Calculations with PET-OMat-S, run in UPET 0.3.1, can tell us at which share of Si replaced by Sn the transverse speed of sound of Si3Ge7 (Imm2) comes to 2.510 km/s, within a tolerance of 0.040 km/s. The calculations can only be carried out at a fixed set of settings, namely 0, 33.3, 66.7 and 100 %.

We begin at 33.3 %, which gives 2.972 km/s. The value is above the target, but from one run we cannot yet tell which way the setting should change. A second run at 100 % gives 2.499 km/s. This is close enough to the target of 2.510 km/s, so the search stops after two runs. If we interpolate between the runs, the setting for exactly 2.510 km/s comes out at about 98.4 %.